This search examines 12 crystals of three elements for a density of states at the Fermi level of 0.668 states/eV per atom, with a tolerance of 0.020 states/eV per atom. Each candidate is calculated individually with PBEsol, using CP2K. Structural relaxation was carried out beforehand with a different method, PBE. The following table gives the known mean atomic mass for every candidate.

```
candidate  structure  mean atomic mass (u)
TiAl6W        P4/mmm                    49
TiVSi2          Cmmm                    39
NbVSi2          Cmmm                    50
NbVN2          P-6m2                    43
TiTaAl6       P4/mmm                    49
VWO5            I4mm                    45
TiAl6Mo       P4/mmm                    38
ZnGeO3            Cm                    37
InNi2As       Pmn2_1                    77
ZnSnO3            Cm                    46
VMoSi2          Cmmm                    51
TiNbAl6       P4/mmm                    38
```

Among crystals of three elements, a higher mean atomic mass has in earlier results mostly gone with a higher density of states at the Fermi level, and the selection is guided accordingly. The search begins with NbVN2, which gives 0.307 states/eV per atom. As the result falls short of the target, the next candidate should have a higher mean atomic mass. NbVSi2, at 50 u, is chosen and yields 0.658 states/eV per atom. This result matches the target within the tolerance, so the crystal is the one being looked for. The search required two runs.